# Identifying, among crystals that contain barium, a crystal of given mean nearest-neighbour distance

Which of 10 crystals that contain barium has a mean nearest-neighbour distance of 2.096 Å, within 0.040 Å, is determined by calculating the mean nearest-neighbour distance of one candidate at a time with SevenNet-0 in SevenNet.

The candidates and their known mean atomic mass are listed below.

```
candidate                  mean atomic mass (u)
Ba3LiN (P6_3/mmc)                            87
BaTiO2 (R3m)                                 54
BaCo2AsP (I4mm)                              72
Ba4TiTa2FeO12 (I4/mmm)                       60
Ba3SnO (Pm-3m)                              109
Ba3GaPO7 (P6_3mc)                            52
Ba3SrNb2O9 (P-3m1)                           55
BaZrO3 (cubic perovskite)                    55
Ba2TiNbTe6 (P-3m1)                          118
BaCa2Ti3O9 (Cmmm)                            34
```

For crystals that contain barium, earlier results indicate that the mean nearest-neighbour distance is mostly larger where the mean atomic mass is higher. This trend is used to select the next candidate.

The first candidate is Ba3GaPO7, with a calculated mean nearest-neighbour distance of 1.896 Å. This is below the target, so a crystal with a higher mean atomic mass is taken next: Ba4TiTa2FeO12, with a mean atomic mass of 60 u. It gives 2.151 Å. Since the value exceeds the target, the search moves to a lower mean atomic mass and takes Ba3SrNb2O9 (55 u). Its result is 2.197 Å. For Ba3SrNb2O9, the result departs from the target instead of approaching it. This indicates that the mean atomic mass does not account for everything. The search continues nonetheless. As the result lies above the target, BaTiO2 is chosen next for its lower mean atomic mass of 54 u. It yields 2.084 Å. This meets the target within the tolerance, and the crystal sought is thus identified.